# Finding the biaxial strain in the (10-10) plane at which Hf3TiAl2C2 (P3m1) reaches a set strain normal to the plane

Target: a strain normal to the plane of 0.8 %, within 0.1 %, for Hf3TiAl2C2 (P3m1). Setting varied: biaxial strain in the (10-10) plane. Method: PBEsol in GPAW 26.7.0. No setting other than -1.5, -0.75, +0.75 and +1.5 % can be run.

A first calculation at +1.5 % returns −0.7 %.

It is known that a crystal that is stretched in a plane usually gets thinner across it. The value so far is too low, so the search continues with +0.75 %, which yields −0.3 %.

A straight line through the two latest results meets the target near −1.31 %, so the next run uses −1.5 % and gives 0.7 %.

The value falls within the tolerance, and no further runs are needed.

Each run mentioned above appears in the table below, earliest first.

| strain (%) | normal strain (%) |
|---|---|
| 1.5 | −0.7 |
| 0.75 | −0.3 |
| −1.5 | 0.7 |